Here the aim is to adjust the thickness of a hydrogen-capped film with (11-20) faces until the electron affinity of SiC (wurtzite) comes within 0.020 eV of 2.208 eV. Each run is a calculation with PBEsol in GPAW 26.7.0. It should be mentioned that the crystal structures were taken from an earlier relaxation with PBE. It should be kept in mind that runs are possible at 4.6, 6.2, 7.7 and 9.3 Å and at no other settings.

At 6.2 Å, the calculated value is 1.990 eV. The result falls short of the target. With only one point, the right direction is unknown, so a second calculation follows at 7.7 Å. It gives 2.218 eV. With this result the target is met within the tolerance. In total the search required two runs.